Calculations with LDA in VASP are used to find a suitable biaxial strain in the (001) plane for CrCoAs (P4/nmm). The target is a volume per atom of 12.52 Å³. The tolerance is 0.04 Å³. The available settings are limited to 0, +1.5, +3 and +4.5 %.

At 0 %, the first run gives 12.02 Å³.
The current value is too low. It is known that stretching a crystal usually gives it more volume. The search therefore moves to +3 %, which gives 12.51 Å³.
The target of 12.52 Å³ is reached within the tolerance. The search stops after two runs.